# Which of the crystals of space group Pm has the wanted density of states near the Fermi level

Goal: find among 12 crystals of space group Pm one with a density of states near the Fermi level of 0.605 states/eV per atom within 0.020 states/eV per atom. Candidates are calculated one after another using LDA in Quantum ESPRESSO 7.5. Relaxation of the structures preceded these runs and used PBEsol. Already available for all candidates: the mean atomic mass.

| candidate | mean atomic mass (u) |
|---|---|
| NiPd3Pt2Si3 | 94.7 |
| FeCo3B4 | 34.5 |
| PdPtIr2Si4 | 99.8 |
| Co2NiPd3Si3 | 64.5 |
| Ni2PtRuSi4 | 65.7 |
| CoNi2PtSi4 | 60.5 |
| NiPd2PtSi4 | 72.4 |
| Ni3PdGe4 | 71.6 |
| Ni3IrSi2Ge2 | 71.2 |
| Ni2PdPtSi4 | 66.4 |
| Ni3PdSi4 | 49.4 |
| Ni3PtSi4 | 60.4 |

Among crystals of space group Pm, a higher mean atomic mass mostly goes with a lower density of states near the Fermi level. This is known from earlier results. The search uses it to pick candidates. First: Ni3IrSi2Ge2. Result: 0.278 states/eV per atom. Too low. So the next pick has a lower mean atomic mass. FeCo3B4, with 34.5 u, gives 0.593 states/eV per atom. This is the crystal that was looked for. The search ends here.